# Finding the biaxial strain in the (0001) plane at which Al2PN (P3m1) reaches a target band gap

The aim of this numerical experiment is to find the biaxial strain in the (0001) plane at which the band gap of Al2PN (P3m1) reaches 1.02 eV, within 0.02 eV, using B3LYP calculations in PySCF. All calculations start from crystal structures that had been relaxed beforehand with r2SCAN. The setup permits computations at -2, -1, 0, +1 and +2 %, and no further settings are included in the series.

The search opens with a run at 0 %, which gives 0.94 eV. The first value is below the target, and to learn which direction to take, we perform a second run at -2 %, where the result is 0.75 eV. A straight line through the last two runs reaches the target at about +0.8 %. The nearest available setting is +1 %, and there the calculation gives 1.02 eV. With this value inside the tolerance, the search is complete after three runs.